This section identifies a crystal among 11 crystals of space group Cm whose shear modulus equals 96.4 GPa within 3.0 GPa. Each candidate is calculated in turn with PET-OMat-S+D3(BJ) in UPET 0.3.1. Earlier calculations give the following values of volume per atom for the candidates.

| candidate | volume per atom (Å³) |
|---|---|
| Bi4AsTeSe3Br | 29.808 |
| Bi4TeSe2S3 | 27.797 |
| Pt2Sn2SeS7 | 20.879 |
| Al2AsP | 21.453 |
| InBi2SbS6 | 23.657 |
| InBi2SbTe3Se3 | 29.673 |
| Al2In3SbP4 | 24.728 |
| ScAl2Ga2InN6 | 12.182 |
| NaLiAlCoO4 | 8.732 |
| Ga8Te2Se3S3 | 24.813 |
| Ga2In4Se3S3 | 24.415 |

The choice of candidates follows a trend seen in earlier results for crystals of space group Cm. In these, a larger volume per atom usually comes with a lower shear modulus.

1. Bi4TeSe2S3 comes first, with a calculated shear modulus of 15.9 GPa.
2. A smaller volume per atom should raise the result, so we calculate NaLiAlCoO4, with 8.732 Å³, and find 97.2 GPa.

This crystal is therefore the one we look for, and the search ends.